## Tuning the volume per atom of SiC (P6_3mc) by pressure

The target is a volume per atom of 10.390 Å³ for SiC (P6_3mc), within 0.010 Å³. We calculate with PBE in VASP 6.6.1 to locate the pressure that gives it. Runs are available at 0, 2, 4 and 6 GPa and at no other setting.

The first run, at 0 GPa, gives 10.489 Å³.
It is known that pressure lowers the volume per atom. As the present result is too high, the search continues with 4 GPa and finds 10.300 Å³.
From the last two runs, a linear estimate puts the target at about 2.1 GPa. The run at 2 GPa, the nearest available setting, returns 10.392 Å³.
That meets the target of 10.390 Å³ within the tolerance, and the search stops after three runs.